### Films that contain iron: picking a crystal with the desired net spin moment per atom

The task is to find, among 12 films that contain iron, one whose net spin moment per atom is 1.15 μB within 0.06 μB. The net spin moment per atom comes from PBEsol calculations in GPAW, run for one candidate at a time.

Here is the mean nearest-neighbour distance of each candidate, taken from earlier calculations:

| candidate | crystal structure | film | mean nearest-neighbour distance (Å) |
|---|---|---|---|
| FeGe2(101) | I4/mcm | 3.7 Å | 2.40 |
| Fe3Co5Cu2(010) | – | 10 Å, Cu at the surface | 2.38 |
| FeNiB2(010) | P2_1/m | 6.0 Å | 1.92 |
| FePt(110) | P4/mmm | 7.6 Å | 2.62 |
| MnFeCoPt(110) | P4mm | 4.0 Å | 2.42 |
| Fe5Cu2(110) | – | 14 Å, Cu at the surface | 2.42 |
| FeCo(110) | CsCl type | 11.9 Å | 2.40 |
| MgFeF4(010) | Cmmm | 3.4 Å | 1.97 |
| FeNiB(110) | Fmmm | 3.6 Å | 1.97 |
| NbFe2(10-10) | P6_3/mmc | 4.1 Å | 2.44 |
| MnFe(110) | CsCl type | 5.9 Å | 2.37 |
| Ga2Fe5Ge3(10-10) | – | 7 Å, Ga at the surface | 2.37 |

For films that contain iron, earlier results link a larger mean nearest-neighbour distance to a larger net spin moment per atom in most cases. This is used to pick the next candidate.

1. The search begins with FeNiB(110), which gives 0.77 μB.
2. That is too low, so the next pick has a larger mean nearest-neighbour distance: Ga2Fe5Ge3(10-10), with 2.37 Å. It gives 0.68 μB.
3. Ga2Fe5Ge3(10-10) broke the rule of thumb and moved the result away from the target, so more than the mean nearest-neighbour distance is involved. The search continues. Since the value falls short, a candidate with a larger mean nearest-neighbour distance comes next. That is NbFe2(10-10) (2.44 Å), which gives 1.13 μB.

That result is within the tolerance of the target, so this is the crystal the search was after.